## Strain along [010] under uniaxial stress as a means of setting the transverse strain of Y2TaNbO8 (C2)

Using MACE with MACE-MPA-0, we determine the strain along [010] under uniaxial stress at which the transverse strain of Y2TaNbO8 (C2) comes to -0.44 %, allowing a tolerance of 0.06 %. Runs are limited to -3, -1.5, +1.5 and +3 %, and no intermediate settings are available.

We begin at -3 %, which gives 0.69 %. Physically, a crystal that is stretched in one direction usually shrinks across it. As the value so far is too high, the next run was made with -1.5 %, which yields 0.34 %. A straight line through the last two runs reaches the target at about +1.8 %. The nearest available setting is +1.5 %, which gives -0.32 %. The direction was correct, but the step was not large enough, so a run at +3 % follows. It yields -0.61 %. None of the available settings gives a result within the tolerance of the target value. The target, -0.44 %, lies between the results for +1.5 % and +3 %, which are adjacent settings. The closest result is -0.32 %, for +1.5 %, and a straight line between the two results meets the target at about +2.1 %.